We go through 11 crystals that contain hafnium one at a time, computing the effective electron mass with PBEsol in VASP, until one lands within 0.020 mₑ of 0.337 mₑ. Earlier calculations supply the band gap of the candidates. They appear in the following table.

```
candidate       structure  band gap (eV)
Zr3HfZn4O12            R3           3.63
Hf4Zn3SnO12          Im-3           3.53
Hf2Ge3O10            C2/m           1.62
Ba2ZrHf3Sn2O12         Cm           3.09
YHf2InO7               C2           3.43
HfSn5N8               I-4           0.36
MgHfAl2O6             R32           3.79
HfSi3Ge2N8             Cc           2.99
HfSnO4               Pmmm           1.97
Sr2HfGeO6           Fm-3m           4.56
Hf2SiN4              Imma           0.98
```

The choice follows a trend from earlier results: in crystals that contain hafnium, the band gap and effective electron mass mostly rise together, so a larger band gap points to a larger effective electron mass. First candidate: YHf2InO7. Its effective electron mass comes out at 0.552 mₑ. Since the value is too high, we try Hf2Ge3O10, which has a smaller band gap (1.62 eV). Result: 0.346 mₑ. This is the crystal we want, and the search ends.